Task: find the biaxial strain in the (001) plane at which the mean nearest-neighbour distance of ZrTiWSi6 (P2) reaches 2.5744 Å, within 0.0030 Å. Calculations with PBEsol in VASP 6.6.1 answer this. Runs are possible only at -1.5, -0.75, 0, +0.75 and +1.5 %.

Starting at 0 % yields 2.5509 Å. The value so far is too low. Since stretching a crystal usually moves its atoms apart, the next setting is +0.75 %. It gives 2.5659 Å.

A straight line through the last two runs reaches the target near +1.17 %. The nearest available setting is +1.5 %, which gives 2.5807 Å. With +0.75 % and +1.5 % adjacent and the target of 2.5744 Å between their results, the search can go no further. Each misses the tolerance. The closer one is +1.5 %, giving 2.5807 Å. A line through both results meets the target at about +1.18 %.